This search looks through 10 crystals of space group P-3m1 for a density of 5.605 g/cm³, within 0.200 g/cm³. I ran PBEsol calculations in GPAW for one candidate after another. Known mean atomic mass of the candidates:

```
candidate   mean atomic mass (u)
ScIn2N3                    52.77
Zr2VC3                     44.90
In2AgAu2                  146.29
CuPtSb2                   125.54
Cs2ScCuCl6                 58.70
LaAlO3                     42.78
ZnHg2TeSe2                125.35
ZrTiVN3                    38.68
Sr3TiNb2O9                 42.70
Cs2SiPbO4                  70.64
```

Among crystals of space group P-3m1, earlier results indicate that a higher mean atomic mass usually comes with a higher density. This tells me which candidate to try. My first calculation was for In2AgAu2. It gave 11.761 g/cm³. The result is above the target. Next came Sr3TiNb2O9, with a lower mean atomic mass of 42.70 u, which gave 5.641 g/cm³. This is the crystal the search was meant to find, and no further candidates need checking.